At which thickness of a film with (010) faces does the band gap of MgZn3SeS3 (Cm) reach 2.903 eV, within 0.030 eV? To answer this, we ran TPSS calculations in VASP. Before these calculations, all structures had been relaxed with PBEsol. Keep in mind that results exist only at 3.9, 5.8, 7.8 and 9.7 Å.

We start at 9.7 Å, which gives 2.816 eV.

At the end of the range, the first run gave a value that is too low. That leaves settings on one side only. Next is 5.8 Å, which gives 2.994 eV.

Since the target falls between the values at 5.8 Å and 9.7 Å, we try 7.8 Å, which lies between the two, and get 2.915 eV.

It is within the tolerance, so the search is done after three runs.